Matching a target formation energy within crystals of 5 elements

Target: a formation energy of -0.527 eV/atom, within 0.100 eV/atom. Candidates: 15 crystals of 5 elements. I calculate them one by one with SevenNet-l3i5, in SevenNet. Each candidate's volume per atom, taken from earlier calculations, is shown below.

```json
[
  {"candidate": "Ba3ZrHfSnO9", "structure": "Amm2", "volume per atom (Å³)": 15.0},
  {"candidate": "BaAg2GeSe3S", "structure": "Cm", "volume per atom (Å³)": 27.0},
  {"candidate": "HfSi3Ge2Sn2O16", "structure": "Pmm2", "volume per atom (Å³)": 10.2},
  {"candidate": "La2MnCoSiGe", "structure": "Pmm2", "volume per atom (Å³)": 20.6},
  {"candidate": "HfTiTaNbO8", "structure": "Cmm2", "volume per atom (Å³)": 12.1},
  {"candidate": "ZnCd2Hg3Te3Se3", "structure": "Cm", "volume per atom (Å³)": 32.3},
  {"candidate": "Na4Zn4Sb2AsP", "structure": "I4mm", "volume per atom (Å³)": 22.4},
  {"candidate": "KCaZrBiO6", "structure": "F-43m", "volume per atom (Å³)": 14.8},
  {"candidate": "TiCrCoNiSb2", "structure": "R3m", "volume per atom (Å³)": 17.2},
  {"candidate": "YScGaInN4", "structure": "R3m", "volume per atom (Å³)": 12.4},
  {"candidate": "AlGaIn3P3N2", "structure": "Cm", "volume per atom (Å³)": 19.0},
  {"candidate": "GaIn5Sb4AsP", "structure": "Cm", "volume per atom (Å³)": 32.4},
  {"candidate": "BaCa3Nb2Al2O12", "structure": "I4mm", "volume per atom (Å³)": 12.3},
  {"candidate": "CaScPbBiO6", "structure": "F-43m", "volume per atom (Å³)": 14.4},
  {"candidate": "Zn3CdTe2SeS", "structure": "Amm2", "volume per atom (Å³)": 27.2}
]
```

I rely on a trend seen in earlier results for crystals of 5 elements: a larger volume per atom usually means a higher formation energy. Starting with Ba3ZrHfSnO9: -2.944 eV/atom. Below target. The next choice is GaIn5Sb4AsP, with a larger volume per atom of 32.4 Å³, giving -0.156 eV/atom. Linear estimate: the target lies near a volume per atom of 30.1 Å³. The closest remaining candidate is ZnCd2Hg3Te3Se3 (32.3 Å³), which gives -0.353 eV/atom. That is above the target. Next is Zn3CdTe2SeS, with a smaller volume per atom of 27.2 Å³. Result: -0.563 eV/atom. This crystal meets the target. Done after four runs.